Among 15 films that contain gallium, the aim was to find one with an ionisation energy of 6.64 eV within 0.10 eV. The ionisation energy was calculated for one candidate at a time with PBE0@PBE in GPAW 26.7.0. Prior to these calculations, the structures were relaxed with PBEsol.

For each candidate, the band gap was already available from earlier calculations and is listed here.

```
candidate           crystal structure                     film  band gap (eV)
Al2GaIn3As3P3(010)                 Cm                   18.4 Å            2.3
Ga3AlN4(11-20)                   P3m1                    4.7 Å            3.4
Ga2O3(100)                       C2/m                    6.0 Å            4.7
Ga5As2P3(110)                       –  10 Å, As at the surface            2.1
GaPO4(100)                        I-4                    7.4 Å            5.9
GaAlN2(100)                     P-4m2                    4.7 Å            3.3
GaAs(10-10)                  wurtzite                   10.4 Å            2.3
GaIn2AsP2(010)                   Imm2                    8.2 Å            2.4
Al2GaP2N(100)                    Imm2                    9.0 Å            2.3
AlGaIn2As3P(010)                   Cm                    8.2 Å            2.4
Al3GaO6(0001)                       –   9 Å, Ga at the surface            6.5
GaN(110)                  zinc blende                    8.0 Å            3.5
Ga2AsP(11-20)                    P3m1                    5.9 Å            2.2
AlGa2N3(010)                     Immm                    4.2 Å            3.2
GaIn2P3(11-20)                   P3m1                    6.1 Å            1.8
```

Earlier results for films that contain gallium showed that those with a larger band gap mostly had a higher ionisation energy. This guided the choice of candidates.

Starting with Ga2O3(100), we obtained 8.79 eV. The value was above the target. A crystal with a smaller band gap, GaIn2AsP2(010) at 2.4 eV, was calculated next and yielded 5.75 eV. The straight line through the previous two results reached the target at a band gap of about 3.1 eV. Among those left, AlGa2N3(010) was nearest, at 3.2 eV, and its result was 5.67 eV. With AlGa2N3(010), the value departed from the target, contrary to the guide. Since the band gap was evidently not the only influence, more candidates were tried. As the last result was too low, the search moved to a larger band gap and took GaN(110) (3.5 eV), giving 7.01 eV. A linear estimate from the two most recent results put the target near a band gap of 3.4 eV. The closest remaining candidate was Ga3AlN4(11-20), with 3.4 eV, which yielded 6.76 eV. The next candidate, GaAlN2(100), was chosen for its smaller band gap of 3.3 eV, because the previous value was too high. It gave 6.63 eV. This value agreed with the target of 6.64 eV within the tolerance, and the crystal was taken as the one sought.